### On the thickness of a film with (0001) faces required for a given surface energy of Ga3Pt2 (P-3m1)

At what thickness of a film with (0001) faces does the surface energy of Ga3Pt2 (P-3m1) reach 0.835 J/m², to within 0.005 J/m²? This question is addressed here by calculations with MACE-MPA-0 in MACE 0.3.16. The set of settings at which calculations were possible is limited to 5.2, 10.4, 15.6 and 20.9 Å.

At 15.6 Å, the initial run yields 0.928 J/m². As the value is too high and the direction of change is not yet known, a further calculation is performed at 20.9 Å. It gives 0.929 J/m².

This step proved to be in the wrong direction, and the next calculation is made on the other side, at 10.4 Å. The value obtained is 0.919 J/m². Since the last step fell short, the next run proceeds further in the same direction, to 5.2 Å. It gives 0.834 J/m². The result at 5.2 Å, 0.834 J/m², satisfies the target, so 5.2 Å is taken as the answer.